**Finding the shear strain between [100] and [001] that brings BaTiO3 (Amm2) to a chosen minimum direct gap**

To find where the minimum direct gap of BaTiO3 (Amm2) comes to 3.706 eV, within 0.003 eV, we vary the shear strain between [100] and [001] and calculate each setting with mBJ in VASP 6.6.1. All calculations start from crystal structures that r2SCAN has already relaxed. Only the settings 0, +1.12, +2.25 and +3.38 % are available for calculation.

We start at 0 % and obtain 3.620 eV. The search starts at an extreme setting, and the value there is too low. That leaves only one direction to go. Setting +1.12 % comes next and yields 3.693 eV. We continue in the same direction to +2.25 % and obtain 3.706 eV. That is within the tolerance, so the search stops here.